Which of 10 films that contain scandium has a density of states near the Fermi level of 0.60 states/eV per atom, within 0.04 states/eV per atom? We calculate the density of states near the Fermi level with PBEsol in VASP, one candidate at a time. Earlier calculations give the mean nearest-neighbour distance of each candidate, as the following table lists.

```
candidate      crystal structure                    film  mean nearest-neighbour distance (Å)
ScTaC2(11-20)               R-3m                   9.5 Å                                2.131
Mg2Sc(10-10)            P6_3/mmc                   5.5 Å                                3.092
ScHfSi(10-10)           P6_3/mmc                   4.0 Å                                2.746
ScB2(11-20)               P6/mmm                   6.3 Å                                1.942
ScSn2S3(001)                   –  8 Å, Sn at the surface                                2.642
ScTaB2(100)               Pmn2_1                   9.4 Å                                2.070
ScS(110)               rock salt                  14.6 Å                                2.538
ScInAu2(110)             Heusler                   4.7 Å                                2.807
Sc2CO(10-10)                R-3m                   5.6 Å                                2.081
ScIn3(111)            Cu3Au type                   7.7 Å                                3.089
```

Earlier results for films that contain scandium guide the search. In these crystals, the density of states near the Fermi level is mostly higher when the mean nearest-neighbour distance is larger.

A first calculation for ScTaC2(11-20) yields 0.29 states/eV per atom. This is too low, so the next candidate has a larger mean nearest-neighbour distance: ScS(110), with 2.538 Å. It gives 0.57 states/eV per atom. The crystal thus fulfils the condition, and the search ends after two runs.